## Finding the share of Si replaced by W that gives SiO2 (rutile) the density we want

Our task is to find the share of Si replaced by W at which SiO2 (rutile) has a density of 6.31 g/cm³, within 0.30 g/cm³. We shall do this by running SOGGA calculations in VASP. Only the following settings are available for the runs: 0, 25, 50, 75 and 100 %.

A first run at 50 % returns 8.14 g/cm³. We are above the target, and we cannot tell from one result which way to go. A run at 0 % gives 4.25 g/cm³. Fitting a straight line to the last two runs puts the target at about 26 %. Running at the nearest available setting, 25 %, we obtain 6.28 g/cm³. This lies within the tolerance, so the search is finished after three runs.